For BaTiO3 (Amm2), I determine with mBJ calculations in VASP the shear strain between [100] and [001] at which the band gap comes to 3.286 eV within 0.007 eV. For the crystal structures, I relied on a prior relaxation performed with r2SCAN. Calculations were feasible at 0, +1.12, +2.25 and +3.38 % and at no other setting.

My first run, at 0 %, gives 3.146 eV. I began at an extreme of the setting range and obtained a value below the target. That left settings on one side only, and I continued with +1.12 %, which yielded 3.219 eV. The last two runs, joined by a straight line, put the target at roughly +2.1 %. At +2.25 %, the nearest available setting, I find 3.256 eV. Following a straight line through the last two runs, the target should lie near +3.2 %. The nearest available setting, +3.38 %, gives 3.285 eV. This is close enough to 3.286 eV to meet the tolerance, and I stopped there.